Finding the strain along [001] under uniaxial stress that gives In2Cu (antifluorite) a target mean nearest-neighbour distance

Which strain along [001] under uniaxial stress brings the mean nearest-neighbour distance of In2Cu (antifluorite) to 2.6909 Å, give or take 0.0005 Å? The answer comes from LDA calculations in CP2K. Results are available for -0.8, 0, +0.8 and +1.6 %, and nowhere in between.

At −0.8 %, the starting run gives 2.6837 Å. The value so far is too low. Since stretching a crystal usually moves its atoms apart, the next run uses +0.8 %, which gives 2.6910 Å. That result is close enough to 2.6909 Å, and the search stops after two runs. For exactly 2.6909 Å, interpolation between the runs gives a setting of about +0.778 %.